Using PBEsol+DMFT in w2dynamics, we look through 10 crystals that contain vanadium one by one for a Sommerfeld coefficient of 4.027 mJ/(K²·mol of atoms), within 0.090 mJ/(K²·mol of atoms). Structures were not relaxed in these runs but taken from a prior relaxation with r2SCAN+D3(BJ). The calculations assume a paramagnet at 600 K. We already have the quasiparticle mass enhancements of all the candidates from earlier work:

```
candidate  structure  mass enhancement
VSe2        P6_3/mmc             1.621
VSe2             R3m             1.599
VSe2       CdI2 type             1.617
VSn3Se8        P-3m1             1.986
Hf2VTe2S4       C2/m             2.955
VSnSe4          P2/m             1.769
VTe2        P6_3/mmc             1.818
V2WSe4S2        P3m1             1.566
VS6N2             R3             1.067
VS2         P6_3/mmc             1.499
```

In earlier work on crystals that contain vanadium, the Sommerfeld coefficient has generally been larger where the quasiparticle mass enhancement is larger, so we pick candidates with that in mind.

For VS6N2, the first candidate, the calculated Sommerfeld coefficient is 1.407 mJ/(K²·mol of atoms).

The result is too low. Choosing a larger quasiparticle mass enhancement, we take VTe2, whose quasiparticle mass enhancement is 1.818, and get 7.025 mJ/(K²·mol of atoms).

The last two results, taken on a straight line, reach the target at a quasiparticle mass enhancement of approximately 1.417. The candidate closest to this value is VS2 (1.499), for which the result is 3.965 mJ/(K²·mol of atoms).

That matches the target of 4.027 mJ/(K²·mol of atoms), and the search stops after three runs.